This search goes through 12 crystals of space group P1 one at a time, calculating the band gap with PBE in VASP, until one reaches 3.12 eV within 0.10 eV.

The formation energy of each candidate is known from earlier calculations:

```
candidate       formation energy (eV/atom)
Al4Ga4SiGe3O20                       −2.24
HfW3O8                               −2.02
ZrHfNbNiSi4                          −0.56
Al3Ga2InN6                           −0.82
AlGa3In2AsP5                         −0.37
BaSrLi2B6S12                         −0.92
In4AsPO10                            −1.62
Al2Ga2Se3S3                          −0.78
Pb4AsTe2Br                           −0.42
CsSrI3                               −1.76
Co2Ni2SiGe3                          −0.33
ZnCuPd2Ir4B4                         −0.27
```

As a guide: in earlier results for crystals of space group P1, a higher formation energy usually came with a smaller band gap.

The calculation for In4AsPO10, the first candidate, gives 1.78 eV. As the result is below the target, the next candidate should have a lower formation energy. Al4Ga4SiGe3O20, at −2.24 eV/atom, comes out at 3.07 eV. This crystal is the one sought, and the search ends.